On the pressure needed for a given change in volume per atom in NbRuN2 (P-6)

At which pressure does the change in volume per atom of NbRuN2 (P-6) reach -1.177 %, within 0.090 %? Calculations with PET-OMat-S in UPET answer this. Runs could be performed at 1.5, 3, 4.5 and 6 GPa and at no other settings.

To begin with, a run at 3 GPa gives -0.965 %.
Since the value is too high and a single run gives no direction, a second one follows at 1.5 GPa, yielding -0.491 %.
The last step went the wrong way, so the next run is at 6 GPa, on the other side. It gives -1.876 %.
Since the results at 3 GPa and 6 GPa bracket the target, 4.5 GPa, which lies between them, comes next and gives -1.426 %.
For the neighbouring settings 3 GPa and 4.5 GPa, the results fall on either side of -1.177 % and both lie outside the tolerance. 3 GPa is the closer, with -0.965 %. A straight line between the two results meets the target at about 3.7 GPa.